At which pressure does the volume per atom of Sb2TeS2 (I4/mmm) come to 25.7 Å³, within 0.1 Å³? We answer this with r2SCAN calculations in VASP. Runs are available at 0, 2, 4 and 8 GPa and at no other setting.

The search begins at 8 GPa, which gives 22.8 Å³. With the value too low, the study turns to the side that the physics favours, because pressure lowers the volume per atom. It runs 2 GPa and obtains 24.7 Å³. Drawing a straight line through the last two results places the target near -1.2 GPa. We take 0 GPa, the nearest setting we can use, and obtain 25.7 Å³. That meets the target of 25.7 Å³ within the tolerance, and the search stops after three runs.